Here I determine the pressure at which RbV2SbO6 (I-42m) reaches a density of 5.97 g/cm³, within 0.02 g/cm³, by calculation with SevenNet-0 in SevenNet. For the calculations, I am limited to 0, 3, 6 and 9 GPa.

I start at 3 GPa, which gives 5.74 g/cm³. 6 GPa is the next setting I try, because the value is too low and pressure raises the density. It yields 5.87 g/cm³. From the last two points, a straight line gives roughly 8.3 GPa. The closest setting I can use is 9 GPa, and it gives 5.97 g/cm³. That is close enough to the target of 5.97 g/cm³, and I stop.